The mean nearest-neighbour distance of Mg4Te3S (Cm) as a function of biaxial strain in the (001) plane

This exercise finds the biaxial strain in the (001) plane giving Mg4Te3S (Cm) a mean nearest-neighbour distance of 2.621 Å, within 0.001 Å. All runs are PBEsol calculations in the unnamed code. Only the settings -1.5, -0.75, 0, +0.75 and +1.5 % are available for runs.

At +0.75 %, the first calculation yields 2.626 Å. The value so far is too high. Since stretching a crystal usually moves its atoms apart, the next run uses −0.75 %. It gives 2.616 Å. Fitting a straight line to the last two results puts the target near 0.00 %. The run at 0 %, the nearest setting, gives 2.621 Å. This falls within the tolerance. The search is complete after three runs.